Here I looked for the strain along [11-20] under uniaxial stress that gives MgCO3 (R-3c) a volume per atom of 9.760 Å³, allowing a deviation of 0.009 Å³. All runs used PET-OMat-S in UPET. One thing to be aware of is that the setting cannot be varied freely. Runs are possible at 0, +1.2, +2.4 and +3.6 % and at no other values.

Starting at 0 %, the value is 9.648 Å³. The current result is too low, and stretching a crystal usually gives it more volume. Putting those two together, the next setting to try was +1.2 %. It gave 9.707 Å³. A linear estimate from the last two runs suggests +2.3 %. I ran the nearest available setting, +2.4 %, and got 9.761 Å³. This result is within the tolerance, which ends the search.